The aim here is to find the pressure at which GeSnO3 (Amm2) attains a lattice parameter b of 5.815 Å, to within 0.002 Å. The answer comes from calculations with AM05, run in SIESTA. Within this study, a crystal can be computed at 0, 2.5, 5 and 7.5 GPa only.

The search begins at 0 GPa, where the result is 5.850 Å. It is well established that pressure usually shortens the lattice parameters. As the current result was too high, the setting 5 GPa was the sensible next choice, and it returned 5.820 Å. Direction correct, distance too short: the next run goes on to 7.5 GPa and gives 5.814 Å. That is close enough to the target of 5.815 Å, so the search stops after three runs.